This protocol describes a search through 9 crystals that contain titanium for a density of states near the Fermi level of 0.951 states/eV per atom, within 0.040 states/eV per atom. The candidates are calculated one by one with FLEUR MaX-R8.1 at the WC level. The crystal structures had been relaxed with PBEsol before these calculations. The following table gives the known mean atomic mass of the candidates.

```
candidate   structure  mean atomic mass (u)
Hf2TiC2N        P-3m1                    74
Ti4Cu3Ir       P4/mmm                    72
TiTaCN         P4/mmm                    64
Ti4Ag3Ir       P4/mmm                    88
TiNi2W         P4/mmm                    87
Ti4Au3Ir       P4/mmm                   122
Ti2NbN3          Immm                    38
TiAlCoAg         P4mm                    60
ZrTi2PtSi4         Pm                    62
```

Previous results for crystals that contain titanium suggest a rule we can use here: a higher mean atomic mass mostly comes with a higher density of states near the Fermi level. We pick candidates accordingly.

Run 1: Hf2TiC2N, which gives 0.181 states/eV per atom.

Since we are below the target, we move to a higher mean atomic mass. Ti4Au3Ir, at 122 u, gives 1.417 states/eV per atom.

The result is above the target. We therefore choose a candidate with a lower mean atomic mass, namely Ti4Ag3Ir (88 u), and obtain 1.295 states/eV per atom.

Too high. The next candidate should have a lower mean atomic mass, so we take TiNi2W, whose mean atomic mass is 87 u. Result: 0.964 states/eV per atom.

Hence this crystal is the one we set out to find, and the search ends.